Using VASP and PBE, we look for the strain along [001] under uniaxial stress at which the calculated mean nearest-neighbour distance of ZnCd3Te2Se2 (Cm) equals 2.6399 Å, allowing a deviation of 0.0007 Å. The set of possible settings is fixed: runs can be made at -3, -2, -1 and 0 %, but not at any other value.

As a starting point we take 0 %, and the result is 2.6455 Å. Our current result is too high, and we know that stretching a crystal usually moves its atoms apart. This tells us which side of the range to search, and the next run, with -1 %, gives 2.6420 Å. A linear estimate from the last two runs puts the target at roughly -1.6 %. The nearest setting available is -2 %, which gives 2.6387 Å. Since -2 % and -1 % are neighbouring settings and neither of their results comes within the tolerance of the target, there is nothing left to try, even though the target of 2.6399 Å lies between them. We therefore record -2 %, with 2.6387 Å, as the closest setting, and note that linear interpolation puts the target at about -1.6 %.